Aim of this series: pick out, from 9 crystals of space group P6_3/mmc, a crystal with an elastic constant C44 of 80.41 GPa within 5.00 GPa, calculating one candidate at a time with PET-OMat-S in UPET 0.3.1.

For each candidate the mean nearest-neighbour distance had been calculated before. The table gives these values.

```
candidate,mean nearest-neighbour distance (Å)
CrMoC2,2.093
MgVN2,2.075
MgVP2,2.479
Co3Ag,2.500
MgVAs2,2.591
Nb2CrCo3,2.512
Nb2BP,2.369
Co2Mo,2.448
Ta3Al3C5,2.086
```

The next candidate was chosen using earlier results for crystals of space group P6_3/mmc, in which a larger mean nearest-neighbour distance mostly came with a lower elastic constant C44.

Started with Ta3Al3C5, which gave 151.19 GPa. Since the value was too high, the next candidate needed a larger mean nearest-neighbour distance. Nb2BP, at 2.369 Å, was run and gave 184.64 GPa. The run on Nb2BP did not follow the rule of thumb and took the result away from the target. Other factors besides the mean nearest-neighbour distance were at work. The search went on. Result too high. Moved to a larger mean nearest-neighbour distance with MgVAs2 (2.591 Å): 54.41 GPa. Linear estimate from the last two results: target at a mean nearest-neighbour distance of about 2.547 Å. Closest remaining candidate was Nb2CrCo3 (2.512 Å). Result: 80.77 GPa. The run on Nb2CrCo3 gave 80.77 GPa, which met the target of 80.41 GPa. Search complete after four runs.